Which crystal should we pick? The candidates are 13 crystals of space group R-3m. The goal is an elastic constant C44 of 59.93 GPa, within 4.00 GPa. We compute the elastic constant C44 of each candidate separately, with MACE-MPA-0 in MACE.

The table below lists the mean nearest-neighbour distance for each candidate. These values come from earlier calculations.

| candidate | mean nearest-neighbour distance (Å) |
|---|---|
| In4C3 | 2.243 |
| CaGe2 | 2.737 |
| CoNi2RuSi8 | 2.350 |
| Mg2ZnCdO4 | 2.173 |
| TaCrN2 | 2.093 |
| Sc6InN7 | 2.259 |
| CsTe2Se6 | 2.734 |
| CaAg4As2 | 2.772 |
| Mg4InSb | 2.890 |
| Eu2TeO | 2.782 |
| Al5Ni2 | 2.514 |
| ZrVN2 | 2.155 |
| NbMo | 2.738 |

We can use a trend seen in crystals of space group R-3m. Those with a larger mean nearest-neighbour distance mostly have a lower elastic constant C44. First up: CsTe2Se6. We get an elastic constant C44 of 2.22 GPa. To bring the value up, the next candidate has a smaller mean nearest-neighbour distance: CoNi2RuSi8 (2.350 Å). The result is 44.97 GPa. Draw a straight line through the last two results. It puts the target at a mean nearest-neighbour distance of about 2.216 Å. Of the candidates left, In4C3 comes nearest, at 2.243 Å. It gives 19.43 GPa. Against expectation, In4C3 moved us away from the target. The mean nearest-neighbour distance does not settle everything. We continue the search. With the result below the target, the search moved to TaCrN2, whose mean nearest-neighbour distance is smaller at 2.093 Å, and obtained 105.23 GPa. From a straight line through the last two results, we expect the target near a mean nearest-neighbour distance of 2.172 Å. Among those left, Mg2ZnCdO4 is nearest, with 2.173 Å. There we get 58.37 GPa. So this is the crystal that matches the target of 59.93 GPa. The search ends.